The aim is to find the biaxial strain in the (0001) plane at which the mean nearest-neighbour distance of CdHgTeS (P3m1) reaches 2.657 Å, within 0.002 Å. This is determined from PET-OMat-S calculations in UPET. The available settings are limited to -2, -1, 0 and +1 %.

At 0 %, the first calculation gives 2.654 Å.

So far the result is too low. It is known that stretching a crystal usually moves its atoms apart. This points to +1 % as the next setting, and it gives 2.662 Å. The target of 2.657 Å lies between the results for the neighbouring settings 0 % and +1 %. Neither result is within the tolerance, so the search ends without a match. The closest is 0 % at 2.654 Å, and linear interpolation places the target near +0.4 %.